At which biaxial strain in the (111) plane does the in-plane stress of BaS (rock salt) reach 0.5 GPa, within 0.1 GPa? We answer this with r2SCAN calculations in GPAW. Only the settings -1.5, -0.75, +0.75 and +1.5 % are available, so the search is limited to these values.

We start at -0.75 % and get -0.6 GPa.

The current value is too low. From physics, more stretching needs more tensile stress. That points us to +1.5 %, and the run gives 1.1 GPa.

A linear estimate based on the last two runs gives +0.71 %. Next is +0.75 %, the closest available setting, with a result of 0.5 GPa.

The result matches the target within the tolerance, so we stop here.